The target is a maximum zone-centre phonon frequency without LO shift of 335 cm⁻¹, within 20 cm⁻¹. There are 11 crystals that contain gallium to choose from. Candidates are calculated one by one, using PBEsol in the unnamed code.

We start from known values. Earlier calculations give the bulk modulus of all candidates, listed here.

| candidate | structure | bulk modulus (GPa) |
|---|---|---|
| Na2GaCoO4 | C2/m | 137 |
| GaCuW2O8 | P2 | 174 |
| GaInCu2O4 | C2/m | 149 |
| Ba2TaGaO6 | P4/mmm | 163 |
| Ga2In5N7 | R3m | 145 |
| YGaInN3 | P3m1 | 182 |
| AlGa3InAs5 | R3m | 66 |
| GaAuSnS4 | I-4 | 36 |
| AlGa2In2N5 | I-4m2 | 167 |
| Ga4SbAs2P | Cm | 65 |
| AlGa2Cu3O6 | C2/m | 172 |

For crystals that contain gallium, earlier results link two properties. When the bulk modulus is higher, the maximum zone-centre phonon frequency without LO shift is mostly higher. The search follows this trend.

1. The first candidate is GaInCu2O4. Its maximum zone-centre phonon frequency without LO shift comes out at 680 cm⁻¹.
2. That is too high. So the next crystal should have a lower bulk modulus. The choice is GaAuSnS4, with a bulk modulus of 36 GPa. It gives 346 cm⁻¹.

The value lies within the tolerance. The crystal we wanted has been found.